Target: a longitudinal speed of sound of 8.23 km/s within 0.10 km/s, among 13 crystals of four elements. Each candidate is calculated in turn with GFN1-xTB in tblite 0.8.0. The volume per atom of each candidate is known from earlier calculations:

```
candidate     structure  volume per atom (Å³)
Si9GePb2C12        P3m1                  12.1
AlGa4As4P            Cm                  23.2
Al3GaIn2P6         P31m                  23.0
Ga3InAsP3          P3m1                  23.4
GaIn4AsP4           R3m                  25.8
B4SbAsP2             Cm                  13.3
Al2GaBAs4         P-42m                  19.8
AlGa2AsP2        C222_1                  22.3
Al2Ga3InP6           C2                  22.5
AlGa3In2P6           C2                  23.2
Al10GaInAs12       Amm2                  22.1
Co2Ni2Si3Ge          Pm                  12.9
Al3GaInP5           R3m                  22.6
```

Earlier results for crystals of four elements show that a larger volume per atom mostly goes with a lower longitudinal speed of sound. This guides the choice among the candidates.

First candidate: Al3GaIn2P6, giving 5.78 km/s.

The result is too low, so B4SbAsP2 follows, with a smaller volume per atom of 13.3 Å³. It yields 8.04 km/s.

This is too low, so a crystal with a smaller volume per atom comes next: Co2Ni2Si3Ge, with 12.9 Å³. It gives 5.52 km/s.

Co2Ni2Si3Ge moved the result away from the target, so the volume per atom is not the only factor. The search continues. Since the value is too low, the search moves to a smaller volume per atom: Si9GePb2C12 (12.1 Å³), giving 8.22 km/s.

This crystal meets the target 8.23 km/s within the tolerance and ends the search after four runs.